Here 10 crystals of four elements are searched for a minimum direct gap of 0.726 eV, within 0.100 eV, with one candidate at a time calculated by rev-vdW-DF2 in CP2K.

The volume per atom of each candidate is known from earlier calculations and is listed below.

```
candidate,structure,volume per atom (Å³)
CaMgC2O6,R-3,10.92
Hf2PtSe2S4,P-3m1,21.92
Ag2PbAsI,P3m1,28.70
WMo3Te6Se2,Cm,25.53
ScGe2SbS5,P3m1,21.64
Cd3TeSeS,Imm2,30.23
ScAl4GaN6,Cm,11.35
CsSnI2Br,P4/mmm,46.41
Sc2Al2GaN5,C2/m,9.94
Ba2ZrTiO6,P4/mmm,14.11
```

The choice is guided by earlier results for crystals of four elements: in these, a larger volume per atom mostly comes with a smaller minimum direct gap. Calculated first, CaMgC2O6 gives 5.435 eV. Too high a result calls for a larger volume per atom, and CsSnI2Br, with 46.41 Å³, gives 0.493 eV. The value falls short, so the choice falls on a smaller volume per atom: Ag2PbAsI (28.70 Å³) yields 0.752 eV. Since this is within the tolerance of the target value, this crystal is the one that was looked for, found after three runs.